### Adjusting the pressure until Al2Ni2CuPt (P-4m2) has the required volume per atom

Which pressure puts the volume per atom of Al2Ni2CuPt (P-4m2) at 14.30 Å³, within 0.09 Å³? Calculations with PBEsol in VASP 6.6.1 settle it. Runs are only available at 0, 5, 10 and 20 GPa.

First run at 0 GPa, result 15.01 Å³. Since pressure lowers the volume per atom and the value so far is too high, 5 GPa is the next setting to try. It gives 14.49 Å³.

That moved the right way but too little. At 20 GPa I get 13.36 Å³. The target lies between the results at 5 GPa and 20 GPa, so next is 10 GPa: 14.06 Å³. So the search ends without a match. Between neighbouring settings 5 GPa and 10 GPa the result passes 14.30 Å³, but neither is close enough. Best is 5 GPa, giving 14.49 Å³. Interpolating linearly, 14.30 Å³ would be reached at about 7.2 GPa.